Finding a crystal with a wanted elastic constant C33 among crystals of three elements

The question was which of 9 crystals of three elements has an elastic constant C33 of 436.8 GPa, within 10.0 GPa. The elastic constant C33 had to be calculated with r2SCAN in the unnamed plane-wave code for one candidate at a time. For each candidate, the volume per atom has been calculated previously and is given in the following table.

| candidate | structure | volume per atom (Å³) |
|---|---|---|
| Ta4NbP5 | P-6m2 | 15.84 |
| NbWSi4 | P4/mmm | 13.98 |
| RbMgBi | P4/nmm | 36.00 |
| CaZnO2 | P-6m2 | 13.86 |
| GaAlAs2 | P4/mmm | 18.58 |
| ZrTiC2 | P4/mmm | 11.72 |
| VMoC | P3m1 | 11.62 |
| Ta2NbC3 | P-3m1 | 11.16 |
| Al5AsN4 | I-4 | 12.24 |

Among crystals of three elements, a larger volume per atom has mostly gone together with a lower elastic constant C33 in earlier results, and this guided the search.

Starting with ZrTiC2, I obtained an elastic constant C33 of 492.6 GPa.

This value is too high. A larger volume per atom was called for, so I chose NbWSi4, at 13.98 Å³, which gave 491.1 GPa.

The result being too high, the next candidate was Ta4NbP5, which has a larger volume per atom (15.84 Å³). It gave 438.9 GPa.

The search can stop here, as this crystal matches the target value, 436.8 GPa.